Among 13 aluminium-doped crystals that contain carbon, which one has a substitution energy of 2.718 eV, within 0.200 eV? We calculate the substitution energy one candidate at a time with PET-OMat-S in UPET 0.3.1. Here is the change in volume per atom for each candidate, taken from earlier calculations:

```
candidate	crystal structure	defect	change in volume (%)
Si6Ge5C	Cm	Al-doped, cell of 36 atoms	0.805
GeC	zinc blende	Al-doped, cell of 32 atoms	0.318
Si3C	P-4m2	Al-doped, cell of 32 atoms	-0.304
Si2GeSnC2	P3m1	Al-doped, cell of 36 atoms	0.045
GeCS4	I-4	Al-doped, cell of 30 atoms	-0.296
Si2GeC	R3m	Al-doped, cell of 28 atoms	0.373
Si7C	R3	Al-doped, cell of 32 atoms	3.480
Si3SnC4	P-43m	Al-doped, cell of 32 atoms	-1.783
LiC	Immm	Al-doped, −1.5% biaxial strain in the (100) plane, cell of 32 atoms	4.092
BC2N	Pmm2	Al-doped, cell of 32 atoms	4.877
Si5SnC6	Pm	Al-doped, cell of 24 atoms	1.442
Si4GeC3	P-43m	Al-doped, cell of 32 atoms	0.709
TiSi4C5	R3m	Al-doped, cell of 40 atoms	0.839
```

Among earlier results for aluminium-doped crystals that contain carbon, those with a larger change in volume per atom mostly have a higher substitution energy, so that is what guides the choice here.

1. We start with Al-doped Si7C, and its substitution energy comes out as -0.539 eV.
2. We're below the target, so we pick Al-doped BC2N, whose change in volume per atom of 4.877 % is larger. That gives 4.047 eV.
3. Following a straight line through the last two results lands at a change in volume per atom near 4.472 %. Al-doped LiC, at 4.092 %, is the nearest remaining match, and it gives 2.816 eV.

That matches the target of 2.718 eV, so this is the crystal the search was after.